At which pressure does the volume per atom of Al2SbP (R3m) hit 24.42 Å³, within 0.10 Å³? We find out by running r2SCAN calculations in VASP. The choice is restricted to the settings we can actually run, which are 0, 2, 4, 6 and 8 GPa.

The first run, at 0 GPa, gives 24.75 Å³.

So far the result is too high. We know that pressure lowers the volume per atom, so that points to 2 GPa as the next setting. It gives 24.08 Å³. No setting hits the target. The target of 24.42 Å³ falls between the results for 0 GPa and 2 GPa, but neither lands within the tolerance. The closest is 0 GPa, at 24.75 Å³. A straight line between the two puts the target at roughly 1.0 GPa.